# Tuning the volume per atom of As2H2C9S2Cl2 (P-1) by pressure

We search for the pressure that brings the volume per atom of As2H2C9S2Cl2 (P-1) to 15.34 Å³ within 0.08 Å³, using rVV10 in the unnamed code. Runs are available at 0, 0.5, 1 and 2 GPa and at no other setting.

We start at 1 GPa and obtain 14.97 Å³. With the value too low, the study turns to the side that the physics favours, because pressure lowers the volume per atom. It runs 0.5 GPa and obtains 15.36 Å³. The result lies within the tolerance, which ends the search after two runs.